The aim is to find the biaxial strain in the (110) plane at which the maximum atomic spin moment of HfCoNiSi2 (I-4m2) reaches 0.39 μB, within 0.01 μB. This is determined by a series of RPBE calculations in VASP 6.6.1. The calculations were performed on structures that had been relaxed with PBEsol beforehand. Within this study, a crystal can be evaluated at 0, +1.2, +2.4 and +3.6 % only.

Starting at 0 %, one obtains 0.49 μB. The first run lay at the limit of the available settings, and its value is too high. Of the settings left, +1.2 % is taken next. The result is 0.47 μB. The previous step went the right way without going far enough. A run at +2.4 %, beyond it, yields 0.43 μB. According to a linear estimate based on the last two runs, the target should be met at about +3.6 %. At +3.6 %, the nearest setting that can be used, the result is 0.40 μB. This is within the tolerance around the target, and no further runs are needed. The search required four runs in total.

For reference, all runs discussed so far are collected below, in chronological order.

| strain (%) | max. spin moment of an atom (μB) |
|---|---|
| 0 | 0.49 |
| 1.2 | 0.47 |
| 2.4 | 0.43 |
| 3.6 | 0.40 |